### Which biaxial strain in the (001) plane gives Al2Ga2InAs5 (Cm) the wanted strain normal to the plane

At which biaxial strain in the (001) plane does Al2Ga2InAs5 (Cm) have a strain normal to the plane of -0.751 %, within 0.100 %? The calculations below, done with PBE in VASP, answer this. We can only run the calculations at -2, -1, +1 and +2 %.

Starting at +2 % gives -1.457 %.

The value so far is too low. Since a crystal that is stretched in a plane usually gets thinner across it, the next run was +1 %, which gave -0.734 %. That is close enough to -0.751 %, so no further runs are needed.